Search over biaxial strain in the (001) plane for a specified mean nearest-neighbour distance of NbAlO4 (Pbcn)

At what biaxial strain in the (001) plane does NbAlO4 (Pbcn) have a mean nearest-neighbour distance of 1.875 Å, within 0.001 Å? This is determined by calculation, using r2SCAN in the unnamed code. For this study, calculations are possible at -2.4, -1.2, 0, +1.2 and +2.4 % and at no other setting.

Starting at 0 %, the value obtained is 1.883 Å. Because stretching a crystal usually moves its atoms apart, a value that is too high points towards -1.2 %. That setting is run next and yields 1.880 Å. The last two runs, joined by a straight line, point to about -3.2 %. The run at -2.4 %, the nearest available, gives 1.875 Å. That lies within tolerance, and no further runs are needed.